**Finding the thickness of a film with (110) faces at which ZnSe (zinc blende) reaches a target minimum direct gap**

Target: a minimum direct gap of 1.788 eV ± 0.010 eV for ZnSe (zinc blende). Runs with PBEsol in GPAW vary the thickness of a film with (110) faces until the target is met. Runs are possible only at 6, 8, 10 and 11.9 Å.

At 11.9 Å, the first result is 1.710 eV. The opening run takes an extreme setting. Its value comes out too low, so only the settings on one side stay in play. Next is 10 Å, which gives 1.782 eV. With this result inside the tolerance, the search ends. It takes two runs in all.